# Finding the biaxial strain in the (001) plane that gives SrSnO3 (Imma) a target maximum zone-centre phonon frequency without LO shift

The aim is to find the biaxial strain in the (001) plane at which SrSnO3 (Imma) has a maximum zone-centre phonon frequency without LO shift of 739 cm⁻¹ (tolerance 3 cm⁻¹). Calculations were run with PET-OMat-S in UPET. The available settings are limited to -4.5, -3, -1.5 and 0 %.

A first calculation at 0 % returns 697 cm⁻¹. An undershoot at the very first run, which used the outermost setting, leaves a single direction open. Moving one step in that direction, to -3 %, gives 740 cm⁻¹. This meets the target within the tolerance, and the search finished after two runs.